The task: find one of 9 crystals with the half-Heusler structure that contain gold whose shear modulus is 47.14 GPa, within 1.00 GPa. We calculate candidates one by one with PBEsol in SIESTA. Earlier calculations give the formation energy of each candidate. The table lists them.

```
candidate	formation energy (eV/atom)
HfAlAu	-0.5079
MgAuSb	-0.3754
LuAuSn	-0.7972
HfInAu	-0.3866
InAuSn	-0.1535
TiAlAu	-0.4117
MgAuSn	-0.4076
ZrAlAu	-0.5544
TiInAu	-0.2508
```

Among crystals with the half-Heusler structure that contain gold, a higher formation energy mostly goes with a lower shear modulus, as earlier results show. This guides our next pick. Candidate one is HfInAu. The calculation gives 57.13 GPa. We need a lower value, so we move to a higher formation energy. TiInAu has -0.2508 eV/atom and gives 46.71 GPa. This crystal fits the target of 47.14 GPa. We end the search here.